**Finding the biaxial strain in the (0001) plane that gives Al3SbAsP (P3m1) a chosen density**

PET-MAD-S 1.6 calculations in UPET are used to find the biaxial strain in the (0001) plane at which the density of Al3SbAsP (P3m1) equals 3.695 g/cm³ to within 0.010 g/cm³. Runs are available at -4.5, -3, -1.5 and 0 % and at no other settings.

The search opens with a run at −1.5 %, which gives 3.615 g/cm³. The value obtained so far is too low. Since stretching a crystal usually lowers its density, the next run uses −3 %, which gives 3.699 g/cm³. This is within the tolerance, so the search is complete.